# Finding the biaxial strain in the (100) plane that gives CsPbBr2Cl (P4/mmm) the wanted strain normal to the plane

The task is to find the biaxial strain in the (100) plane that brings the strain normal to the plane of CsPbBr2Cl (P4/mmm) to 0.41 %, within 0.04 %, using PBEsol in VASP. Before guessing, remember that the setting can only be -1.6, -0.8, +0.8 and +1.6 %, because those are the runs we are able to do.

The first run, at -0.8 %, gives 0.21 %. We are too low at this point. The physics helps here: a crystal that is stretched in a plane usually gets thinner across it. So we move to -1.6 %, and that gives 0.42 %. Here the result is inside the tolerance, and the search is done after two runs. If we interpolate between the runs, we'd hit exactly 0.41 % at roughly -1.562 %.